## Finding the pressure at which WMoO6 (P4/mmm) has the desired density

Calculations with PBEsol, run in VASP, are used to find the pressure that gives WMoO6 (P4/mmm) a density of 5.822 g/cm³ within 0.010 g/cm³. Calculations are possible at 0, 3, 6 and 12 GPa and at no other settings.

The first run, at 12 GPa, gives 5.956 g/cm³. It is known that pressure raises the density. With the current value too high, this points to 6 GPa as the next setting, which gives 5.828 g/cm³. This is within the tolerance, and the search ends here.